Dependence of the volume per atom of BN (wurtzite) on biaxial strain in the plane normal to [001]

At which biaxial strain in the plane normal to [001] does the volume per atom of BN (wurtzite) come to 5.69 Å³, within a tolerance of 0.02 Å³? This is established through calculations with PBE using the unnamed code. Results can be obtained at -3, -2.4, -1.8, -1.2 and 0 %, and at no other settings.

At 0 %, the first run produces a value of 5.97 Å³. The result so far is too high. The relation that stretching a crystal usually gives it more volume determines the side on which the search continues, and the calculation at -1.8 % yields 5.77 Å³. A straight line fitted to the last two values meets the target at approximately -2.52 %. The run at -2.4 %, the setting closest to this estimate, returns 5.70 Å³. This value lies within the tolerance, and the search concludes.